We determine the pressure at which the mean nearest-neighbour distance of BaSnO3 (cubic perovskite) reaches 2.219 Å to within 0.004 Å, using PBEsol calculations in VASP 6.6.1. No settings other than 0, 5, 10 and 20 GPa were included in the calculations.

At 0 GPa, the first run returns 2.233 Å. The present value is too high. Because pressure usually brings the atoms closer together, the appropriate next setting is 10 GPa, and this yields 2.191 Å.

A linear estimate based on the last two runs places the target near 3.3 GPa. The closest setting available is 5 GPa, which yields 2.211 Å. No admissible setting is found: 0 GPa and 5 GPa are neighbouring settings whose results bracket 2.219 Å, but neither lies within the tolerance. The nearest result, 2.211 Å, is obtained with 5 GPa, and a straight line between the two results reaches the target at about 3.2 GPa.